To find a crystal among 10 crystals of space group C2/m whose band gap equals 1.5 eV within 0.2 eV, we calculated the band gap candidate by candidate using PBE in GPAW 26.7.0 with local orbitals. The structures entering the calculations were taken from an earlier relaxation with PBEsol. As a guide to the search, the table below lists the mean atomic mass of each candidate, which is already known.

| candidate | mean atomic mass (u) |
|---|---|
| AlInO3 | 38.0 |
| ScInO3 | 41.6 |
| In2IBr | 109.1 |
| Ge3Sn | 84.1 |
| GaInO3 | 46.5 |
| Sc2Si2O7 | 23.5 |
| In2ICl | 98.0 |
| Al2O3 | 20.4 |
| Ti3SiSe8 | 67.0 |
| Ga2O3 | 37.5 |

Since earlier results for crystals of space group C2/m show that a smaller band gap is mostly found where the mean atomic mass is higher, the search was directed accordingly. The initial calculation, for Ge3Sn, gives 0.0 eV. The value falls short of the target, and we therefore selected GaInO3, whose mean atomic mass of 46.5 u is lower. Its calculation gives 1.4 eV. This crystal is therefore the one sought, and the search ended after two runs.